**Target volume per atom within crystals that contain sulfur**

The task is to find, among 14 crystals that contain sulfur, one whose volume per atom is 28.63 Å³ within 0.40 Å³. Calculations use MACE-MPA-0 in MACE, one crystal at a time.

The mean atomic mass of each candidate is already known:

| candidate | structure | mean atomic mass (u) |
|---|---|---|
| BaSn2PbS4 | C2/m | 89 |
| Pb3SeS2 | I4/mmm | 127 |
| MgSnS2 | Pmmm | 52 |
| HfNb3S4O4 | Cmmm | 54 |
| CuPbSO | Pmmm | 80 |
| AlIn3S6 | R3 | 56 |
| ZnHg3S4 | P6_3mc | 99 |
| CdCu2GeSe2S2 | C2 | 67 |
| Cd3Se2S | Imm2 | 88 |
| MgZnS2 | P-4m2 | 38 |
| MoTeS | F-43m | 85 |
| Ge3SnSe2S2 | Imm2 | 70 |
| BaZrS3 | P3m1 | 65 |
| SrPdS2O | Cmcm | 55 |

The choice is guided by earlier results for crystals that contain sulfur: where the mean atomic mass is higher, the volume per atom is mostly larger as well.

For CdCu2GeSe2S2, the first candidate, the result is 22.10 Å³.

To bring the value up, ZnHg3S4 follows, whose mean atomic mass of 99 u is higher. Result: 25.11 Å³.

Below the target. A higher mean atomic mass is tried with Pb3SeS2 (127 u), which gives 28.30 Å³.

That matches the target of 28.63 Å³, so this is the crystal sought. The search ends after three runs.